An electron affinity of 5.542 eV, within 0.005 eV, was sought for ZrTiSnSe6 (single layer) by varying the biaxial strain in its plane. All runs were performed with r2SCAN in GPAW. Only the values -1.2, 0, +1.2 and +2.4 % can be sampled in the calculations.

A first run was made at 0 % and gave 5.482 eV. As the value was too low and the direction of change was not yet known, a second run was made at -1.2 %. It gave 5.445 eV. A linear estimate from the last two runs places the target near +1.9 %. The run was made at +2.4 %, the closest setting available, and gave 5.539 eV. With this, the target was reached to within the tolerance after three runs in total.